**Among crystals that contain cadmium, a crystal with the wanted formation energy**

One candidate at a time, MACE-MPA-0 calculations in MACE give the formation energy of 10 crystals that contain cadmium, with the aim of reaching -1.628 eV/atom within 0.070 eV/atom.

Values of the volume per atom for all candidates come from earlier calculations and are shown here.

```
candidate           volume per atom (Å³)
MnCdTe2 (Pmn2_1)                   34.99
Cd5Te4Se (I-4m2)                   35.41
Cd3P2 (Pn-3m)                      24.71
Mg2ZnCdSeS3 (Amm2)                 24.06
SrCd2SbP (P3m1)                    27.86
CsNaCd8Sb6 (Pmmm)                  32.09
ZrTiCd2O6 (P4/mmm)                 13.15
BaSrCd2As4O14 (P1)                 14.99
MgCd5O6 (P3m1)                     16.28
Cd3PbS4 (R3m)                      28.40
```

For crystals that contain cadmium, earlier results indicate that the volume per atom and the formation energy tend to rise together: a larger volume per atom mostly means a higher formation energy. The choice of candidates follows this.

The first result is that of MnCdTe2: -0.318 eV/atom. This is too high, so a crystal with a smaller volume per atom is next: MgCd5O6, whose volume per atom is 16.28 Å³. It gives -1.388 eV/atom. The result lies above the target. The next candidate therefore has a smaller volume per atom: ZrTiCd2O6, at 13.15 Å³, which gives -2.223 eV/atom. A straight line through the last two results puts the target at a volume per atom of about 15.38 Å³. Of the candidates left, BaSrCd2As4O14 comes nearest (14.99 Å³), and it gives -1.830 eV/atom. The search stops without a match. Based on the values obtained so far, a suitable crystal would need a volume per atom from 14.99 Å³ to 16.28 Å³, and no remaining candidate has one in that range. Of the crystals computed, BaSrCd2As4O14 came nearest, with -1.830 eV/atom.